Search over biaxial strain in the (001) plane for a prescribed density in YSc2InN4 (P4/mmm)

Target: a density of 5.704 g/cm³ (tolerance 0.010 g/cm³) for YSc2InN4 (P4/mmm), adjusted through the biaxial strain in the (001) plane. Method: MACE-MPA-0, MACE. Calculations are available only at -1, 0, +1 and +2 %.

A first run was made at +2 %. It gives 5.540 g/cm³. The value obtained so far is too low, and stretching a crystal usually lowers its density. The search therefore moved to +1 %, where the result is 5.621 g/cm³.

Drawing a straight line through the last two points places the target at about 0.0 %. The run at 0 %, the nearest available setting, gives 5.703 g/cm³. This is within the tolerance, and the search ends after three runs.